# Li2AgGe (R-3m): pressure required for a given mean nearest-neighbour distance

For Li2AgGe (R-3m), the pressure giving a mean nearest-neighbour distance of 2.601 Å, to within 0.004 Å, was sought through a series of calculations with PET-OMAD-S in UPET. Only the settings 0, 1.5, 3 and 6 GPa were open to calculation.

A first calculation at 1.5 GPa yielded 2.592 Å.

0 GPa was tried next and gave 2.612 Å. It had been chosen because the value was too low and because pressure usually brings the atoms closer together.

No setting met the tolerance. The target of 2.601 Å fell between the results for the neighbouring settings 0 GPa and 1.5 GPa, yet both missed it. 1.5 GPa came closest, at 2.592 Å. Linear interpolation between the two placed the target at about 0.8 GPa.